The task is to find, among 14 point defects in crystals that contain gallium, a crystal with a change in volume per atom of 3.5 %, to within 0.1 %. Each candidate is calculated separately with LDA in GPAW. We start from values found in earlier calculations. The following table gives the distance to the site's neighbours for each candidate.

| candidate | crystal structure | defect | mean distance to neighbours (Å) |
|---|---|---|---|
| YTi2Ga4 | I4/mmm | Al-doped, cell of 28 atoms | 2.748 |
| Ga5BP6 | P3m1 | S-doped, cell of 36 atoms | 2.392 |
| Ga4CuRu | Pmmm | Mo-doped, cell of 24 atoms | 2.572 |
| GaAlP2 | P3m1 | Cd-doped, cell of 36 atoms | 2.474 |
| Y2Ga8Co | P4/mmm | 12.5% In | 2.981 |
| LiMg2Ga | Heusler | Al-doped, cell of 32 atoms | 2.841 |
| GaSb | zinc blende | 12.5% Ag | 2.612 |
| GaInSbAs | P3m1 | Ge-doped, cell of 36 atoms | 2.521 |
| Ga3As2P | Imm2 | Se-doped, cell of 30 atoms | 2.529 |
| Ga3In3As5P | Pmm2 | 10% S | 2.534 |
| AlGa2Sb3 | C222_1 | 25% Mg | 2.730 |
| AlGaSbAs | P3m1 | Se-doped, −2% biaxial strain in the (0001) plane, cell of 36 atoms | 2.516 |
| AlGa5As5P | P3m1 | 20% Te | 2.672 |
| Cr2GaC | P6_3/mmc | 25% N | 1.908 |

For point defects in crystals that contain gallium, earlier results suggest a pattern. Where the distance to the site's neighbours is larger, the change in volume per atom is mostly larger as well. We let this guide the search. Our first calculation is for Mo-doped Ga4CuRu. The change in volume per atom is 1.7 %. The value is below the target. We therefore choose Al-doped YTi2Ga4, which has a larger distance to the site's neighbours of 2.748 Å, and obtain 0.2 %. With Al-doped YTi2Ga4 we moved away from the target, not toward it. The distance to the site's neighbours is a guide, not a rule, so the search continues. We are below the target, so the next crystal should have a larger distance to the site's neighbours. Y2Ga8Co with 12.5% In fits, with 2.981 Å, and gives 3.5 %. That is close enough to 3.5 %, and the search ends with this crystal.